Finding the share of V replaced by Cr that gives V (bcc) the wanted mean nearest-neighbour distance

We want the share of V replaced by Cr at which V (bcc) has a mean nearest-neighbour distance of 2.489 Å, within 0.005 Å. The calculations for this are done with PBEsol in VASP 6.6.1. One practical point before we go on: calculations can be done only at 0, 25, 50 and 75 %.

The first run, at 0 %, gives 2.563 Å.

Here is what we know so far: the first run used the end of the range, and its value is too high. The remaining settings all lie on one side of it. Trying 25 % next, we get 2.526 Å.

With a straight line through the two latest results, we expect the target near 50 %. The nearest setting we have is 50 %, and there we get 2.492 Å.

This falls within the tolerance, so the search is finished.

To sum up, this table shows each run we made, in the same order as in the text.

```
share replaced (%)	mean nearest-neighbour distance (Å)
0	2.563
25	2.526
50	2.492
```